## Matching a wanted transverse speed of sound within crystals of space group Cmm2

The goal is a transverse speed of sound of 2.784 km/s, within 0.060 km/s, found among 9 crystals of space group Cmm2. The transverse speed of sound of each candidate is calculated in turn with SevenNet-0 in SevenNet 0.13.0.

The mean atomic mass of each candidate is known in advance and listed here.

| candidate | mean atomic mass (u) |
|---|---|
| Ga3InSb2As2 | 89.67 |
| Si5GeSn2 | 56.31 |
| TiTaW2 | 149.12 |
| Co13Rh3 | 67.18 |
| Si5Sn2C | 48.73 |
| CuSn2O3 | 58.16 |
| TaVRu2O8 | 46.84 |
| HfTi2NbO8 | 41.26 |
| Mg3CdTe2S2 | 63.08 |

Earlier results for crystals of space group Cmm2 show that those with a higher mean atomic mass mostly have a lower transverse speed of sound. We use this to choose the next candidate. We start with Si5GeSn2 and get 2.608 km/s. That is too low, so next is a crystal with a lower mean atomic mass. This is Si5Sn2C, at 48.73 u, and it gives 2.780 km/s. That matches 2.784 km/s within the tolerance, so this is our crystal.